### Determination of the pressure at which CuSbSeO (R3m) attains a specified lattice parameter c

The task is to find the pressure at which CuSbSeO (R3m) has a lattice parameter c of 16.1170 Å, to within 0.0400 Å. The answer is sought through PBEsol calculations in GPAW. Only the settings 0, 2, 4 and 8 GPa may be used for the runs.

The initial run is made at 8 GPa and gives 15.3578 Å. The last value was too low, and pressure usually shortens the lattice parameters. Accordingly, 4 GPa is tried next and yields 15.6844 Å.

The straight line through the two most recent results meets the target at about -1.3 GPa. The nearest possible setting is 0 GPa, and it gives 16.0947 Å. That result lies within the tolerance, and the search is complete.